We want the number of layers that brings the band gap of WSeS (P6_3mc) to 1.81 eV, with a tolerance of 0.09 eV. To find it, we run calculations with rev-vdW-DF2 in VASP at several settings. Keep in mind that results can be obtained for 1, 2, 3 and 4 layers only, so those are the settings we can check.

As a starting point we take 2 layers, which gives 1.05 eV. The result falls short, and we do not yet know which way to move. Trying 3 layers gives 0.42 eV. That moved us away from the target. We turn around and run 1 layer, which gives 1.77 eV. That is within the tolerance of the target, so no further runs are needed.